**Selection from films with (110) faces that contain tellurium by electron affinity**

Which of 11 films with (110) faces that contain tellurium has an electron affinity of 4.65 eV within 0.05 eV? To answer this, the electron affinity was calculated candidate by candidate using PBE in GPAW. The calculations used crystal structures that had been relaxed with PBEsol. The band gap of each candidate, taken from earlier calculations, is listed below.

| candidate | crystal structure | film | band gap (eV) |
|---|---|---|---|
| InTe(110) | C2/m | 12.4 Å | 0.247 |
| PbTe(110) | rock salt | 13.7 Å | 0.807 |
| Hg2TeSe(110) | Pmc2_1 | 7.7 Å | 0.702 |
| ZnCdTe2(110) | I-42d | 8.9 Å | 1.655 |
| HgTe(110) | – | 12 Å, Te at the surface | 0.456 |
| Pb5TeSe4(110) | C2/m | 8.2 Å | 1.008 |
| ZnTe(110) | zinc blende | 19.3 Å | 1.652 |
| CdTe(110) | zinc blende | 13.8 Å | 1.318 |
| Hg5Te3Se2(110) | – | 12 Å, Se at the surface | 0.294 |
| SiTe2(110) | I-42d | 11.1 Å | 0.971 |
| AlCuTe2(110) | I-42d | 6.4 Å | 0.218 |

Among films with (110) faces that contain tellurium, a larger band gap has mostly gone with a smaller electron affinity in earlier results, and the selection was made accordingly.

For CdTe(110), the first candidate, the calculated electron affinity is 3.90 eV.

Too low. Moving to a smaller band gap, the next candidate is HgTe(110) (0.456 eV), which yields 4.27 eV.

The result is too low. The next candidate, AlCuTe2(110), has a smaller band gap (0.218 eV) and gives 4.67 eV.

The result matches the target of 4.65 eV within the tolerance, so this is the crystal sought.